Take SrSn2PbO6 (P-6m2). We change its pressure until the density is 7.11 g/cm³, within 0.02 g/cm³. The calculations are r2SCAN, done in VASP. Nothing between the listed points is computed. The available settings are 0, 1.5, 3 and 6 GPa.

The search begins at 0 GPa, which gives 6.86 g/cm³. The value came out too low. What we know is that pressure raises the density. So 1.5 GPa is the sensible next step. It gives 6.98 g/cm³. Draw a straight line through the last two runs. It hits the target at about 3.1 GPa. The nearest setting we can use is 3 GPa, and it gives 7.10 g/cm³. That is close enough to the target. The search took three runs.